We ask at which biaxial strain in its plane the minimum direct gap of Mo2SeS3 (single layer) reaches 1.67 eV, within 0.01 eV. PBEsol calculations in GPAW answer this. The crystal structures were relaxed with PBE beforehand. Calculations are available only at -0.8, 0, +0.8 and +1.6 %.

We start at 0 %. This gives 1.59 eV.

The result is too low. To find the direction, we run at -0.8 % and obtain 1.67 eV. This is within the tolerance of the target, so the search stops.